### Searching among crystals that contain nickel for a given volume per atom

Which of 11 crystals that contain nickel has a volume per atom of 6.905 Å³, within 0.300 Å³? To find out, the volume per atom is calculated with PBE in VASP 6.6.1 for one candidate at a time. As a guide, the known mean atomic mass of each candidate is collected in the table that follows.

| candidate | mean atomic mass (u) |
|---|---|
| InNi2Sb (P2_1) | 88.49 |
| NiIrRu2Si8 (R3m) | 56.48 |
| MnNiH4 (Cmmm) | 19.61 |
| NiIrSi2 (Pmm2) | 76.77 |
| Ni4CuAg7Sn4 (Pm) | 95.52 |
| ZnNi2Sn6 (P4/mbm) | 99.45 |
| Mn2Ni3Ag3 (P-4m2) | 76.20 |
| MnNiBi2 (P-3m1) | 132.90 |
| HoNiAs2 (P4/nmm) | 93.37 |
| Ti2Al2Ni2CuRu (P4mm) | 53.96 |
| La3Ni4Si4 (Immm) | 69.44 |

For crystals that contain nickel, earlier results link a higher mean atomic mass to a larger volume per atom in most cases. The choice of the next candidate follows this rule.

Calculated first, InNi2Sb has a volume per atom of 16.843 Å³. With the last value too high, MnNiH4 is taken next, as its mean atomic mass (19.61 u) is lower. The calculation yields 6.894 Å³. This crystal is the one sought, and the search ends after two runs.